# Picking a crystal by its density among crystals that contain tantalum

Take 15 crystals that contain tantalum. We're looking for a density of 12.768 g/cm³, to within 0.300 g/cm³. We compute one candidate at a time, with r2SCAN in VASP. The table lists the mean atomic mass for each candidate. We have those numbers already.

```
candidate           mean atomic mass (u)
TaNbAs2 (Cm)                       105.9
HfTa2C3 (P2/m)                      96.1
TaRuWC (P-6m2)                     119.5
TaMo2 (Fmmm)                       124.3
Ta2Rh (I4/mcm)                     154.9
Ta2VC3 (C2/c)                       74.8
Ta2Nb2CN3 (P4/mmm)                  75.2
TaSbC2 (P6_3mc)                     81.7
YTaPb2O6 (Pmm2)                     78.0
Ti3TaMn4 (C2/m)                     68.0
TaWSi2Ge2 (P4mm)                    94.4
YTaSiGeO8 (I-4m2)                   41.5
TaNb5C6 (P-62m)                     59.8
TaNbCN (R-3m)                       75.0
ZrTaNb2N4 (Pmm2)                    64.3
```

We look at earlier results for crystals that contain tantalum. Those with a higher mean atomic mass mostly show a higher density. So we choose with that in mind.

First candidate: TaSbC2. Result: 6.888 g/cm³.

The value is too low, so we move to a higher mean atomic mass. We take TaMo2 (124.3 u) and get 12.589 g/cm³.

That is within the tolerance of the target. So we have found it, after two runs.